We searched for the strain along a shortest lattice vector under uniaxial stress that brings the minimum direct gap of Mo2SeS3 (single layer) to 1.47 eV within 0.01 eV, using GFN1-xTB in tblite 0.8.0. We can run at -1.5, -0.75, 0, +0.75 and +1.5 % and at no other setting.

Starting at 0 %, we obtain 1.40 eV. Since the value is too low and one run leaves the direction open, we test −0.75 % and get 1.43 eV. A straight line through the last two runs reaches the target near −1.75 %. The nearest available setting, −1.5 %, gives 1.46 eV. The target, 1.47 eV, is met within tolerance, and the search ends.